# Matching a required density across crystals of space group R32 that contain oxygen

Which of the 11 crystals of space group R32 that contain oxygen has a density of 8.091 g/cm³, within 0.100 g/cm³? To answer this, candidates were calculated one after another with PBE in VASP 6.6.1. The candidates and their known mean atomic masses are listed in the table below.

| candidate | mean atomic mass (u) |
|---|---|
| SnPbO3 | 74.8 |
| Sr2Au3Sb3O8 | 78.7 |
| BaLaSn2O6 | 61.0 |
| LaLuAl2O6 | 46.4 |
| CaLaSn2O6 | 51.2 |
| LaSc2BiO6 | 53.4 |
| LuScAl2O6 | 37.0 |
| RbLiNb2O6 | 37.4 |
| MgAl2SnO6 | 29.3 |
| SrLaSn2O6 | 56.0 |
| LaAl2SbO6 | 41.1 |

In previous work on crystals of space group R32 that contain oxygen, crystals with a higher mean atomic mass were found for the most part to have a higher density. This observation informed the order in which candidates were examined.

The search started with Sr2Au3Sb3O8, yielding 8.294 g/cm³.

The result lies above the target. The next candidate, SnPbO3, has a lower mean atomic mass (74.8 u) and gave 8.038 g/cm³.

As the value lies within the tolerance, this is the crystal sought, found after two runs.